I looked for one of 14 crystals of four elements with a transverse speed of sound of 3.04 km/s within 0.05 km/s, calculating the candidates one by one with MACE-MPA-0 in MACE 0.3.16.

From earlier calculations, the mean nearest-neighbour distance of each candidate is as follows:

```
candidate   structure  mean nearest-neighbour distance (Å)
Be2AlGa3O8         Pm                               1.7389
SiGeSn2O8         I-4                               1.7962
Mg3CdTe3S        Pmm2                               2.6749
Sr2ScTaO6      P4/mmm                               2.1526
Ca4AsPO        P4/mmm                               2.5702
CaZn2AsP         P3m1                               2.5929
Ni2PtIrSi4         Pm                               2.3459
LaTaSi2O8       I-4m2                               1.7571
Mg3ZnGe2O8       R-3m                               1.8934
HfTi2Nb2N5        R3m                               2.1795
ZrMoCN           P3m1                               2.2135
Li5MoAs2N      P4/mmm                               2.2263
KCeTiO4        P4/nmm                               2.0958
Co3Ni3PtW       P-4m2                               2.5402
```

Past results for crystals of four elements show the mean nearest-neighbour distance and transverse speed of sound moving in opposite directions for the most part, with a larger mean nearest-neighbour distance generally meaning a lower transverse speed of sound. That shaped the order of the search.

First up was Be2AlGa3O8, at 3.74 km/s.

Since the result is above the target, I picked KCeTiO4, whose mean nearest-neighbour distance is larger, at 2.0958 Å. It came out at 3.02 km/s.

So this is the crystal in question, and the search ended after two runs.